# Protocol: selecting one of the crystals that contain silver by its formation energy

Which of 13 crystals that contain silver has a formation energy of -0.557 eV/atom, within 0.040 eV/atom? I calculate the formation energy candidate by candidate with LDA in SIESTA. Known values of the mean nearest-neighbour distance, from earlier calculations, for each candidate:

\begin{tabular}{lr}
\hline
candidate & mean nearest-neighbour distance (Å) \\
\hline
Al4Ni2CuAg (P4/mmm) & 2.51 \\
LiTa2AgO6 (R3) & 1.98 \\
Ag5Bi3Sb4 (Pmm2) & 2.97 \\
In3Ag3Sn2 (Pm) & 2.79 \\
InCoAgPd3 (P3m1) & 2.62 \\
AgPbB (P6\_3/mmc) & 2.54 \\
AgAu (Pmmn) & 2.83 \\
LiAgS2 (Pnnm) & 2.44 \\
Ag4GeSe2S2 (P-42\_1m) & 2.44 \\
InCuAgPd3 (P3m1) & 2.63 \\
InAgSn (P3m1) & 2.87 \\
CaAgAs (P6\_3/mmc) & 2.75 \\
AgBiO2 (P2\_1/m) & 2.08 \\
\hline
\end{tabular}

In earlier results for crystals that contain silver, the ones with a larger mean nearest-neighbour distance have mostly shown a higher formation energy. This guides which candidate I try next. For the first candidate, AgBiO2, the result is -0.944 eV/atom. The value is below the target. I move to LiAgS2, whose mean nearest-neighbour distance is larger (2.44 Å), and obtain -0.549 eV/atom. The result is close enough to -0.557 eV/atom, so this crystal is my answer.